At which strain along [1-100] under uniaxial stress does the density of Ga3In3AsP5 (P3m1) reach 4.61 g/cm³, within 0.01 g/cm³? Calculations with r2SCAN in VASP answer this. The available runs use -2, -1, 0, +1 and +2 %, and nothing lies in between.

Starting at 0 %, we find 4.64 g/cm³. At this point the value is too high. The next run uses +2 %, because stretching a crystal usually lowers its density, and it gives 4.59 g/cm³.

Drawing a straight line through the last two results, we expect the target at about +1.2 %. The closest setting we can use is +1 %, which yields 4.61 g/cm³. The search ends here, since the result matches 4.61 g/cm³ within the tolerance.